### Crystals of space group R3m that contain tellurium: selection by minimum direct gap

To identify which of 8 crystals of space group R3m that contain tellurium had a minimum direct gap of 0.164 eV within 0.040 eV, the candidates were calculated individually with PBE+D3(BJ) in VASP.

Earlier calculations had already provided the formation energy for each candidate, as shown below.

```
candidate  formation energy (eV/atom)
YAgTeSe                       −1.0124
Sc2TeSe2                      −1.5032
YBiTe3                        −0.8036
As2Te2Se                      −0.0400
Al4TeSeS2                     −0.6389
Bi3SbTe6                      −0.2029
Y4Te3S3                       −1.7188
ScSbTe3                       −0.6610
```

For crystals of space group R3m that contain tellurium, previous results indicated that the formation energy and the minimum direct gap mostly moved in opposite directions, those with a higher formation energy having a smaller minimum direct gap. This informed the selection.

For Y4Te3S3, the first candidate, the calculated minimum direct gap was 0.864 eV. To lower the result, a candidate with a higher formation energy was selected, namely YAgTeSe (−1.0124 eV/atom). It gave 1.712 eV. The value for YAgTeSe departed from the target rather than approaching it, indicating that factors other than the formation energy were involved. To lower the result, a candidate with a higher formation energy was selected, namely As2Te2Se (−0.0400 eV/atom). It gave 0.182 eV. This result identified the crystal that had been sought, after three runs.